Which of 12 crystals of space group I-4m2 that contain nitrogen has an isotopically pure lattice thermal conductivity at 300 K of 92.23 W/(m K), within 8.00 W/(m K)? The isotopically pure lattice thermal conductivity at 300 K is calculated with PBEsol in VASP 6.6.1, one candidate at a time. The transverse speed of sound of each candidate, known from earlier calculations:

```json
[
  {"candidate": "Al2GaN3", "transverse speed of sound (km/s)": 5.2},
  {"candidate": "B3PN2", "transverse speed of sound (km/s)": 8.7},
  {"candidate": "Al2GaP2N", "transverse speed of sound (km/s)": 4.2},
  {"candidate": "ScAl2N3", "transverse speed of sound (km/s)": 4.5},
  {"candidate": "Al2InP2N", "transverse speed of sound (km/s)": 3.4},
  {"candidate": "In3P2N", "transverse speed of sound (km/s)": 2.5},
  {"candidate": "AlIn2N3", "transverse speed of sound (km/s)": 3.4},
  {"candidate": "AlB2N3", "transverse speed of sound (km/s)": 8.0},
  {"candidate": "Ga2InN3", "transverse speed of sound (km/s)": 3.6},
  {"candidate": "AlGa2N3", "transverse speed of sound (km/s)": 4.6},
  {"candidate": "Al3As2N", "transverse speed of sound (km/s)": 3.5},
  {"candidate": "Ga3P2N", "transverse speed of sound (km/s)": 3.6}
]
```

Guide for crystals of space group I-4m2 that contain nitrogen, from earlier results: a higher transverse speed of sound mostly comes with a higher isotopically pure lattice thermal conductivity at 300 K. The search starts with AlB2N3, which gives 207.87 W/(m K). That is too high, so a crystal with a lower transverse speed of sound is next: AlGa2N3, at 4.6 km/s. It gives 123.54 W/(m K). Too high, so next is Ga2InN3, with its lower transverse speed of sound (3.6 km/s). It comes out at 92.23 W/(m K). The match to 92.23 W/(m K) identifies this crystal as the one sought. Three runs were made in all.